**Step by step: choosing the pressure for a wanted mean nearest-neighbour distance in Hf4CN2 (Cmme)**

Suppose we need the mean nearest-neighbour distance of Hf4CN2 (Cmme) to be 2.2164 Å, to within 0.0010 Å. At which pressure does that happen? Calculations with PET-OMAD-S in UPET can tell us. Keep in mind that runs can only be done at the following settings: 0, 2.5, 5 and 10 GPa.

Starting at 0 GPa, the result is 2.2259 Å. So far the value is too high. Since pressure usually brings the atoms closer together, the next setting should lie on the side this points to, so we try 2.5 GPa. It gives 2.2190 Å. Right direction, not far enough. So the next setting is 5 GPa, and the result is 2.2123 Å. At the end we have to accept that no setting fits. The target, 2.2164 Å, falls between the results for the neighbouring settings 2.5 GPa and 5 GPa, and neither is within the tolerance. Closest is 2.5 GPa, at 2.2190 Å. If we join the two results with a straight line, it crosses the target at about 3.5 GPa.